Shear strain between [001] and [110] needed for a target mean nearest-neighbour distance in Ti2Pt2SiGe (P-4m2)

Ti2Pt2SiGe (P-4m2): vary shear strain between [001] and [110] until the mean nearest-neighbour distance is 2.5375 Å (tolerance 0.0010 Å). Calculated with PBEsol using VASP 6.6.1. Runs are available only at 0, +2.25, +4.5 and +6.75 %.

Start at +2.25 %. Result: 2.5276 Å.

To see which way to go from a value that is too low, run at +4.5 %. It gives 2.5176 Å.

A line through the last two results gives about 0.0 %. Nearest setting is 0 %, result 2.5378 Å.

That meets the tolerance. No further runs needed.